Using r2SCAN in VASP 6.6.1, we calculated the transverse speed of sound of one candidate at a time, looking among 15 crystals of the NiAs type for a value of 1.96 km/s within 0.10 km/s. The known mean atomic mass of each candidate is given below.

<table>
<tr><th>candidate</th><th>mean atomic mass (u)</th></tr>
<tr><td>PbS</td><td>120</td></tr>
<tr><td>YSb</td><td>105</td></tr>
<tr><td>AuSi</td><td>113</td></tr>
<tr><td>NiSe</td><td>69</td></tr>
<tr><td>MoP</td><td>63</td></tr>
<tr><td>AuSn</td><td>158</td></tr>
<tr><td>IrPb</td><td>200</td></tr>
<tr><td>GaAs</td><td>72</td></tr>
<tr><td>PtSb</td><td>158</td></tr>
<tr><td>NbP</td><td>62</td></tr>
<tr><td>ZrSe</td><td>85</td></tr>
<tr><td>TiAs</td><td>61</td></tr>
<tr><td>TaN</td><td>97</td></tr>
<tr><td>VN</td><td>32</td></tr>
<tr><td>WN</td><td>99</td></tr>
</table>

The choice was guided by earlier results for crystals of the NiAs type: among them, a higher mean atomic mass mostly came with a lower transverse speed of sound.

1. Starting with WN, we found a transverse speed of sound of 3.92 km/s.
2. Since the last result was too high, a candidate with a higher mean atomic mass was taken. For PtSb (158 u), 1.64 km/s was obtained.
3. Since the value was below the target, the search moved to a lower mean atomic mass with PbS, at 120 u, which gave 1.95 km/s.

This crystal fell within the tolerance, so the search was complete after three runs.